# Minimum direct gap among crystals that contain indium

Out of 12 crystals that contain indium, we want the one with a minimum direct gap of 1.9 eV, within 0.1 eV. Calculations use PBEsol in VASP and treat one candidate at a time.

From earlier calculations we have the following values of formation energy for the candidates.

| candidate | structure | formation energy (eV/atom) |
|---|---|---|
| ScIn2Cu3O6 | P-3m1 | -1.602 |
| NaInW2O8 | P2 | -2.114 |
| Sc5In3N8 | P3m1 | -1.167 |
| AlIn5N6 | R3 | -0.252 |
| YAl2Ga4InN8 | Pm | -0.790 |
| Na2ScInO4 | P-3m1 | -2.068 |
| ScInPN | R3m | -0.652 |
| MgAlInTe2S2 | C2 | -0.720 |
| CsInTe3 | P2_1/c | -0.532 |
| Ca3In2P4 | Pnnm | -0.836 |
| Al5InAs6 | Cm | -0.392 |
| ZnIn2Te2Se2 | C2 | -0.426 |

Among crystals that contain indium, a higher formation energy has so far mostly gone with a smaller minimum direct gap. This guides the choice of the next candidate.

Starting with ZnIn2Te2Se2, we find a minimum direct gap of 0.6 eV. The result is below target, so ScIn2Cu3O6, with a lower formation energy of -1.602 eV/atom, is next. It gives 0.8 eV. As the value falls short of the target, the next candidate is chosen with a lower formation energy. This is NaInW2O8 (-2.114 eV/atom), which yields 3.0 eV. The linear estimate through the last two points is a formation energy of about -1.858 eV/atom. We calculate Na2ScInO4, whose formation energy of -2.068 eV/atom is closest, and get 1.3 eV. The search ends here without a match. From the results so far and the rule we used to guide the search, the crystal we want should have a formation energy between -2.114 eV/atom and -2.068 eV/atom, but none of the untried candidates falls in that range. The closest result was that of Na2ScInO4, at 1.3 eV.